The search looks for the strain along [001] under uniaxial stress that brings the band gap of GaInO3 (Cm) to 1.127 eV within 0.004 eV, using PBEsol calculations in VASP. Each run must use one of the following settings: 0, +1, +2 and +3 %.

A first run at 0 % yields 1.159 eV. The first run was made at an end of the range, and its value exceeds the target. This leaves settings on one side only, and +1 %, run next, gives 1.129 eV. With this result inside the tolerance, the search for 1.127 eV is complete.